I ask at which biaxial strain in the (001) plane the density of BaTiO3 (cubic perovskite) reaches 5.70 g/cm³, within 0.01 g/cm³, and answer this with PBE calculations in Quantum ESPRESSO 7.5. Only the settings 0, +1, +2 and +3 % could be computed, so the answer has to be chosen from among them.

My first run, at 0 %, gives 5.93 g/cm³. At this point my result was too high. It is known that stretching a crystal usually lowers its density, so the next setting I chose was +2 %, and it yielded 5.78 g/cm³. Following a straight line through the last two runs, the target should lie near +3.1 %. The nearest available setting, +3 %, gives 5.70 g/cm³. The result agrees with 5.70 g/cm³ within the tolerance, which concluded the search. In total I made three runs.